**Searching crystals that contain aluminium for a target minimum direct gap**

Which of the 11 crystals that contain aluminium reaches a minimum direct gap of 0.9 eV, within 0.1 eV, follows from calculations with rev-vdW-DF2 in VASP 6.6.1, run for one candidate at a time. Earlier calculations provide the formation energy of every candidate. The table shows these values.

```
candidate  structure  formation energy (eV/atom)
AlGaBN3         Cmcm                     -0.7140
AlB7P8          Pmm2                      0.1374
AlGa4InN6       P3m1                     -0.6164
AlAsPN          P3m1                     -0.4165
GaAlN2          Pmma                     -0.6057
AlPSe4          I222                     -0.3447
AlGe2SbS5       P3m1                     -0.5508
Al2TeSe          R3m                     -0.5261
AlSiS           R-3m                     -0.6733
AlB5As6           Pm                      0.0433
InAlN2          Pmma                     -0.2426
```

In earlier results for crystals that contain aluminium, the minimum direct gap is mostly smaller when the formation energy is higher. The candidates are chosen with this in mind.

1. The first result, for AlSiS, is 1.4 eV.
2. The value is too high, so AlAsPN, with a higher formation energy of -0.4165 eV/atom, comes next and gives 0.9 eV.

This matches the target of 0.9 eV, and the search ends after two runs.